The maximum zone-centre phonon frequency without LO shift of crystals that contain magnesium: a search for a wanted value

Which of these 9 crystals that contain magnesium has a maximum zone-centre phonon frequency without LO shift of 352.3 cm⁻¹, within 6.0 cm⁻¹? To find out, we calculate the maximum zone-centre phonon frequency without LO shift candidate by candidate, with PBE+D3(BJ) in VASP 6.6.1. The following table shows the mean atomic mass for all candidates, taken as known.

| candidate | structure | mean atomic mass (u) |
|---|---|---|
| MgZnAsI | P3m1 | 72.88 |
| CaMg2I6 | C2/m | 94.45 |
| Mg2SbTe2 | P6_3/mmc | 85.11 |
| Mg2IBr3 | P3m1 | 69.20 |
| MgCl2 | CdI2 type | 31.74 |
| CaMgHN | I4_1md | 19.85 |
| MgSnS2 | I4mm | 51.78 |
| MgCdI2Br2 | Pmm2 | 91.72 |
| Mg2SbS2 | P6_3/mmc | 46.90 |

The choice is guided by what earlier results show for crystals that contain magnesium. Within this group, a higher mean atomic mass mostly comes with a lower maximum zone-centre phonon frequency without LO shift. We begin with Mg2SbTe2, which gives 239.6 cm⁻¹. Since the value is too low, the next candidate should have a lower mean atomic mass. We take MgZnAsI, with 72.88 u, which gives 351.4 cm⁻¹. This is close enough to the target, so we have found the crystal in question.